## A target substitution energy among silver-doped crystals

Which of these 9 silver-doped crystals reaches a substitution energy of 10.024 eV? A miss of up to 0.200 eV is allowed. We compute the substitution energy of one candidate after another, using r2SCAN+D3(BJ) in the unnamed code.

From earlier calculations we have the distance to the site's neighbours of all candidates. The table lists them.

| candidate | crystal structure | defect | mean distance to neighbours (Å) |
|---|---|---|---|
| Cd3Cu2Sn3O8 | C2 | Ag-doped, cell of 32 atoms | 2.756 |
| Ba2MgGa7 | P-4m2 | Ag-doped, cell of 40 atoms | 2.649 |
| GaN | zinc blende | Ag-doped, cell of 32 atoms | 2.170 |
| Mg3Zn5O8 | Cm | Ag-doped, cell of 32 atoms | 2.199 |
| ThAl2Au2 | P4/nmm | Ag-doped, cell of 30 atoms | 2.565 |
| HgS | zinc blende | Ag-doped, cell of 54 atoms | 2.497 |
| Al2O3 | R-3c | Ag-doped, cell of 70 atoms | 2.097 |
| SnS2 | P6_3mc | Ag-doped, cell of 24 atoms | 2.527 |
| Zn2In2S5 | R3m | Ag-doped, cell of 36 atoms | 2.471 |

Earlier work on silver-doped crystals helps here. In those crystals, the substitution energy mostly falls as the distance to the site's neighbours rises. So we pick candidates accordingly. The first candidate is Ag-doped Cd3Cu2Sn3O8. Its substitution energy comes out at 1.190 eV. Too low. The next candidate should have a smaller distance to the site's neighbours. We take Ag-doped Al2O3 (2.097 Å), which gives 10.084 eV. So this crystal is the one sought. We stop here.